### Locating the strain along [001] under uniaxial stress at which Zn3CdHgTe5 (Cm) attains a given band gap

A series of PBEsol calculations in GPAW was undertaken to establish the strain along [001] under uniaxial stress at which the band gap of Zn3CdHgTe5 (Cm) lies within 0.01 eV of 0.50 eV. The runs are restricted to 0, +1, +2 and +3 %, and no other settings are available.

The initial run was made at 0 % and produced 0.59 eV. The first run used the setting at one end of the range, and its value came out too high. That leaves only the settings on one side, so +1 % is tried next. It gives 0.56 eV. A linear estimate from the last two results places the target at about +3.0 %. The run was made at +3 %, the closest setting available, and yielded 0.50 eV. This value agrees with the target of 0.50 eV within the tolerance, and the search ends here.